# Transverse speed of sound of KI (rock salt) versus share of K replaced by Cs: search for a target value

Target: a transverse speed of sound of 1.12 km/s for KI (rock salt), within 0.03 km/s. The share of K replaced by Cs is varied, and each run is calculated with PET-OMAD-S in UPET. The available settings are limited to 0, 25, 75 and 100 %.

A first run at 100 % gives 0.98 km/s. With the value of the first run too low at the extreme setting, the search can proceed in one direction only. It continues with 75 %, giving 1.05 km/s. The last step went the right way but not far enough, so 25 % is next. It gives 1.22 km/s. No available setting reaches the target of 1.12 km/s within tolerance. The results for the neighbouring settings 25 % and 75 % bracket it, but neither is close enough. The closest is 75 %, with 1.05 km/s, and a straight line between the two results reaches the target at about 54 %.

Summary of all runs in order of execution:

\begin{tabular}{lr}
\hline
share replaced (\%) & transverse speed of sound (km/s) \\
\hline
100 & 0.98 \\
75 & 1.05 \\
25 & 1.22 \\
\hline
\end{tabular}